Among 9 crystals that contain oxygen, we seek one whose mean nearest-neighbour distance is 2.701 Å within 0.040 Å, calculating candidates one by one with vdW-DF2 in VASP 6.6.1. For all candidates, the mean atomic mass is available beforehand:

| candidate | mean atomic mass (u) |
|---|---|
| Rb2Li2Br2O (I4/mmm) | 52 |
| Sr2LaNbO6 (Fm-3m) | 50 |
| NaTi2O4 (Pnma) | 26 |
| Cs2Rb2Br2O (I4/mmm) | 88 |
| Al2O3 (Cmc2_1) | 20 |
| CO2 (Pa-3) | 15 |
| NaTi2O4 (Imm2) | 26 |
| Al2O3 (C2/m) | 20 |
| NaNbO3 (R-3) | 33 |

Earlier results show a trend among crystals that contain oxygen: the mean atomic mass and the mean nearest-neighbour distance mostly rise together, so a higher mean atomic mass points to a larger mean nearest-neighbour distance. The candidates are chosen accordingly.

The first candidate is NaTi2O4 (Imm2), with a mean nearest-neighbour distance of 1.981 Å. A value that is too low calls for a higher mean atomic mass, so Rb2Li2Br2O, whose mean atomic mass is 52 u, is calculated next, giving 2.680 Å. This is the crystal sought, and the search ends.